At what strain along [100] under uniaxial stress does the volume per atom of HfS3 (P2_1/m) reach 20.032 Å³, to within 0.040 Å³? We answer this with calculations using r2SCAN+D3(BJ) in VASP. The setting cannot be varied freely here, because results can be obtained at -3, -1.5, 0, +1.5 and +3 % and at no other values.

A first calculation at 0 % yields 20.231 Å³. So far the value is too high. Since stretching a crystal usually gives it more volume, the next setting should lie on the side that corrects this, and we therefore try -3 %, which gives 19.799 Å³.

The straight line through the two latest runs meets the target at about -1.4 %. Taking the nearest available setting, -1.5 %, we find 20.017 Å³. Since this is close enough to the target of 20.032 Å³, no further runs are needed.

For reference, every run from this exercise is collected in the following table in the order it was carried out.

```
strain (%),volume per atom (Å³)
0,20.231
-3,19.799
-1.5,20.017
```